### A search over the pressure for a given mean nearest-neighbour distance of ReB2 (P6_3/mmc)

For ReB2 (P6_3/mmc), the question was which pressure would bring the mean nearest-neighbour distance to 1.9468 Å, within 0.0005 Å. Runs with PBEsol in Quantum ESPRESSO 7.5 were made to settle it. Only 0, 1.5, 3 and 6 GPa were open to calculation, so the answer had to be chosen from among these values.

At 0 GPa, the first calculation gave 1.9518 Å.

Given a value that was too high, and given that pressure usually brings the atoms closer together, the search moved to 1.5 GPa. The calculation returned 1.9491 Å.

A straight line through the last two runs reached the target at about 2.8 GPa. The nearest available setting was 3 GPa, which gave 1.9465 Å.

With the result inside the tolerance around the target of 1.9468 Å, the search finished after three runs.

Each of the runs above appears in the table below, listed in the order of calculation.

```
pressure (GPa)	mean nearest-neighbour distance (Å)
0	1.9518
1.5	1.9491
3	1.9465
```